A search over the biaxial strain in the (100) plane for a wanted strain normal to the plane of TiIr2WO8 (Cmm2)

We look for the biaxial strain in the (100) plane that brings the strain normal to the plane of TiIr2WO8 (Cmm2) to -0.3 % within 0.1 %, calculating with PBEsol in VASP 6.6.1. We can perform runs at -1, -0.5, +0.5 and +1 %, but at no other settings.

At +1 %, the starting point, the calculation gives -0.5 %. The present result is too low, and a crystal that is stretched in a plane usually gets thinner across it. This points to -0.5 % as the next setting. There the value comes out at 0.2 %. The last two runs, joined by a straight line, point to roughly +0.57 %. The closest setting that can be used is +0.5 %, and it yields -0.2 %. The result lies close enough to the target of -0.3 %, and the search stops after three runs.